This section looks at the Fermi velocity of Rh (fcc). We look for the biaxial strain in the (110) plane where it equals 6.32 ×10⁵ m/s, within 0.02 ×10⁵ m/s. All runs use AM05 in VASP. Only the following settings are possible for the runs: -2, -1, 0, +1 and +2 %.

The first result, at 0 %, is 6.22 ×10⁵ m/s.

The value is too low. With only one run, we do not know which direction helps. We try -2 % next and get 6.36 ×10⁵ m/s.

The last two runs give a linear estimate of about -1.4 %. The nearest available setting is -1 %. It gives 6.32 ×10⁵ m/s.

This is within the tolerance, and the search is finished.